Among 9 crystals that contain lead, we seek one with a maximum zone-centre phonon frequency without LO shift of 340 cm⁻¹ to within 20 cm⁻¹, calculating the maximum zone-centre phonon frequency without LO shift with SevenNet-0 in SevenNet 0.13.0 for one candidate at a time. Previously computed values of the bulk modulus are collected for all candidates in the following table.

```
candidate,bulk modulus (GPa)
FePbCO2 (P4/mmm),92
ZrPbS2F2 (P4mm),25
SrTi2PbO6 (Fm-3m),166
LiPbBO4 (I-4),56
ScTaPb2O6 (Amm2),101
Si3Sn6Pb (Cm),46
SrHf2PbO6 (Fm-3m),167
CaZr2PbO6 (Amm2),100
CaHf2PbO6 (P4/mmm),167
```

The choice of candidates is guided by the observation, from earlier results for crystals that contain lead, that a higher bulk modulus tends to coincide with a higher maximum zone-centre phonon frequency without LO shift.

LiPbBO4 is calculated first and gives 758 cm⁻¹. Since the result lies above the target, the next candidate should have a lower bulk modulus. The choice is ZrPbS2F2 (25 GPa), giving 344 cm⁻¹. As this matches the target within the tolerance, the crystal sought has been found and the search terminates.